## Finding the strain along [0001] under uniaxial stress that gives ScInCu2O4 (P-31m) the wanted minimum direct gap

The goal is a minimum direct gap of 1.06 eV, within 0.01 eV, for ScInCu2O4 (P-31m). The setting to adjust is the strain along [0001] under uniaxial stress, and each run uses PBE in CP2K. You may choose from -1.5, 0, +1.5 and +3 %, and no other settings are possible.

A first calculation at −1.5 % yields 1.13 eV. Since the starting setting was an extreme one and its result came out too high, the search can only move in one direction. Trying +1.5 % gives 0.97 eV. The last two runs, joined by a straight line, point to about −0.2 %. At 0 %, the nearest setting available, the result is 1.05 eV. This result lies within the tolerance, and the search ends here.